Which of 16 crystals that contain zirconium has a minimum direct gap of 1.275 eV, within 0.100 eV? The minimum direct gap is calculated with LDA in CP2K, one candidate at a time. Earlier calculations give the formation energy of each candidate:

| candidate | formation energy (eV/atom) |
|---|---|
| ZrTiPb2O6 (P4mm) | −2.6489 |
| ZrO2 (CdI2 type) | −3.5149 |
| ZrCoP (half-Heusler) | −1.0901 |
| ZrO2 (P4_2/mnm) | −3.7380 |
| ZrZnO3 (R3c) | −2.8547 |
| ZrTiO4 (P2_1/m) | −3.5729 |
| MgZrB2O6 (R-3) | −3.0681 |
| ZrSiO4 (F-43m) | −3.1794 |
| ZrH4 (Cmcm) | −0.3581 |
| ZrCoBi (half-Heusler) | −0.4831 |
| ZrTiGe2O6 (P4/mmm) | −2.2689 |
| ZrNCl (R-3m) | −2.2468 |
| Zr2SeS3 (P3m1) | −1.6751 |
| ZrGe3O8 (C2/m) | −2.3535 |
| ZrTiPb2O6 (I4mm) | −2.6556 |
| ZrTiCo2Sb2 (P-4m2) | −0.7254 |

For crystals that contain zirconium, earlier results link a higher formation energy to a smaller minimum direct gap in most cases. The choice of the next candidate follows this trend. Starting with ZrCoBi, the result is 1.706 eV. Too high, so the search moves to a higher formation energy. The choice is ZrH4, with −0.3581 eV/atom, which gives 1.212 eV. This is the crystal that was looked for, and the search stops here.